A crystal with a target band gap among sheets that contain gallium

I wanted to find, among 16 sheets that contain gallium, one with a band gap of 2.19 eV give or take 0.10 eV. Each candidate was calculated in turn with r2SCAN+D3(BJ) in GPAW.

Here is the mean nearest-neighbour distance for each candidate, taken from earlier calculations:

\begin{tabular}{lrr}
\hline
candidate & form & mean nearest-neighbour distance (Å) \\
\hline
GaTeCl & 2 layers & 2.340 \\
Ga6TeSe5 & single layer & 2.460 \\
NbGaSe2S2 & single layer & 2.387 \\
GaInSe2 & turned 180°, Se over Se & 2.553 \\
AlGaTe2 & 2 layers & 2.573 \\
Ga4Se3S & 4 layers & 2.411 \\
Ga2In2Se3S & single layer & 2.509 \\
Ga2TeSe & turned 180°, Se over Te & 2.496 \\
Ga4SeS3 & 3 layers & 2.356 \\
GaInTe2 & 3 layers & 2.677 \\
GaSb & parallel, Sb over Sb & 2.752 \\
Ga4TeSe3 & 2 layers & 2.468 \\
GaS & parallel, S over S & 2.336 \\
Ga2In2SeS3 & 2 layers & 2.394 \\
GaIn2SeS3 & 2 layers & 2.458 \\
GaTlTeSe & single layer & 2.650 \\
\hline
\end{tabular}

I chose the next candidate using a trend from earlier results: for sheets that contain gallium, a larger mean nearest-neighbour distance mostly means a smaller band gap.

1. I began with GaInSe2. Its band gap comes out at 1.68 eV.
2. The value is too low, so Ga4TeSe3 is tried next for its smaller mean nearest-neighbour distance of 2.468 Å. It gives 1.74 eV.
3. That is too low. The next candidate has a smaller mean nearest-neighbour distance. It is Ga4Se3S, at 2.411 Å, and it gives 1.75 eV.
4. To bring the value up, GaS is chosen for its smaller mean nearest-neighbour distance (2.336 Å). Result: 2.56 eV.
5. Fitting a straight line to the last two results, the target should be at a mean nearest-neighbour distance of roughly 2.370 Å. The closest remaining candidate is Ga4SeS3 (2.356 Å), which gives 2.12 eV.

This is the one, and the search ends here.